The aim is to identify, among 14 crystals of space group P-4m2 that contain oxygen, one with a band gap of 3.115 eV (within 0.200 eV), calculating candidates one after another with rSCAN in VASP 6.6.1. The geometries used here come from an earlier relaxation with PBE. Already available for all candidates is the mean atomic mass, as listed here.

```
candidate,mean atomic mass (u)
LaNbO4,49
ScNbO4,34
Ti3VO8,27
LuTaO4,70
LuNbO4,55
ZrHfO4,56
YNbO4,41
ScTaO4,48
HfSnO4,60
YTaO4,56
ZrHf3O8,63
ZrTiO4,34
ZrNbO4,41
ZrTi3O8,30
```

In earlier results for crystals of space group P-4m2 that contain oxygen, a higher mean atomic mass usually came with a larger band gap. Candidates were selected with this in mind. Calculation starts with ZrHfO4, which gives 4.771 eV. Too high. A crystal with a lower mean atomic mass is chosen, YNbO4 (41 u), and gives 2.045 eV. From a straight line through the two most recent results, the target corresponds to a mean atomic mass of roughly 47 u. The nearest remaining candidate, ScTaO4 (48 u), gives 2.991 eV. Because this result lies within the tolerance, this crystal is the one sought, identified after three runs.